**Finding the biaxial strain in the (110) plane that gives KLiSe (P4/nmm) a chosen basal-plane lattice thermal conductivity at 300 K**

For KLiSe (P4/nmm), the question is at which biaxial strain in the (110) plane the basal-plane lattice thermal conductivity at 300 K reaches 4.46 W/(m K), within 0.05 W/(m K). Calculations with PBEsol in GPAW answer it one run at a time. It helps to keep in mind that the calculations cover just -0.75, 0, +0.75 and +1.5 %, and nothing beyond these settings.

The search opens at +0.75 %, with a result of 4.13 W/(m K).

This falls short of the target. One result alone cannot tell us the direction to go, so we try +1.5 % next and get 3.76 W/(m K).

If the result changed in a straight line, the target would lie at about +0.08 %. The run at 0 %, the nearest available setting, gives 4.49 W/(m K).

With this, the target of 4.46 W/(m K) is met within the tolerance, and no further runs are needed.